Selecting a crystal from films with (0001) faces by its electron affinity

The electron affinity of 8 films with (0001) faces is to be calculated with LDA in CP2K, one candidate at a time, until one meets 3.81 eV within 0.05 eV. Before these calculations, the structures had been relaxed with PBE.

The candidates and their band gaps, known from earlier calculations, are listed below.

```
candidate         crystal structure                    film  band gap (eV)
Y2O3(0001)                     R-3c                  10.1 Å            2.5
Si15P2N18(0001)                   –   7 Å, P at the surface            1.4
Si15Sb2N18(0001)                  –  7 Å, Sb at the surface            1.5
Si3N4(0001)                  P6_3/m                   4.4 Å            1.3
Cu3AgO2(0001)                  R-3m                   9.4 Å            0.9
Si15As2N18(0001)                  –  7 Å, As at the surface            1.2
Ti3Se4(0001)                 P6_3/m                   5.3 Å            0.2
Ge3N4(0001)                  P6_3/m                   4.7 Å            0.3
```

Previous results for films with (0001) faces suggest that their electron affinity mostly falls as the band gap rises, being smaller where the band gap is larger. This relation guided which candidates were tried. The first calculation, for Y2O3(0001), yields 1.38 eV. The value falls short of the target, so the next candidate has a smaller band gap. This is Cu3AgO2(0001), with 0.9 eV, and it gives 5.04 eV. A straight line through the last two results puts the target at a band gap of about 1.4 eV. Of the remaining candidates, Si15P2N18(0001) comes closest (1.4 eV), and it gives 4.75 eV. Since the result lies above the target, we turn to a crystal with a larger band gap, namely Si15Sb2N18(0001) (1.5 eV), which yields 4.03 eV. After four runs, no untried candidate remains with a band gap between 1.5 eV and 2.5 eV, which is the interval where the results and the guiding rule place the wanted crystal. Of the crystals computed, Si15Sb2N18(0001) came closest, with 4.03 eV.